# Steering KScZr2O6 (Pmm2) towards a target lattice parameter b through the pressure

We set out to find which pressure gives KScZr2O6 (Pmm2) a lattice parameter b of 7.872 Å, within 0.007 Å, by calculating with PBEsol in VASP. The calculations can only be run at a fixed set of settings, however: 0, 3, 6 and 12 GPa.

At 0 GPa, the starting point, the result is 7.910 Å. Because pressure usually shortens the lattice parameters, a value that is too high points towards 6 GPa. Running that setting yields 7.838 Å.

A linear estimate from the last two runs points to roughly 3.2 GPa, so the next run is at 3 GPa, the nearest available, giving 7.872 Å. The result is within the tolerance, so the search finishes after three runs.